Our question concerns ZrTiSe4 (single layer): for which share of Se replaced by Te is its formation energy equal to −0.994 eV/atom, within a tolerance of 0.020 eV/atom? We answer it by calculation, using the unnamed code with PBE. It should be kept in mind that runs are possible at 0, 25, 50, 75 and 100 % and at no other settings.

To begin with, we try 100 %, and the result is −0.773 eV/atom. Since the first run sat at the edge of the available settings and its value was too high, the remaining settings all lie on one side. Of these, 75 % is tried next and gives −0.885 eV/atom. The last two runs define a straight line, which crosses the target at approximately 51 %. At the nearest available setting, 50 %, we obtain −0.987 eV/atom. Since this value is close enough to the target of −0.994 eV/atom, the search is complete. It took three runs.